Task: find the biaxial strain in the (001) plane at which the strain normal to the plane of InP (zinc blende) reaches 1.061 % within 0.200 %, using PBEsol calculations in VASP 6.6.1. Runs are possible only at -2, -1, +1 and +2 %.

The first run, at +1 %, gives -1.127 %. The current value is too low. As a crystal that is stretched in a plane usually gets thinner across it, -2 % is the setting to try next. It gives 2.189 %.

A linear estimate puts the target at about -1.0 %, so -1 % is next and gives 1.103 %. The target of 1.061 % is met within the tolerance, and the search stops here.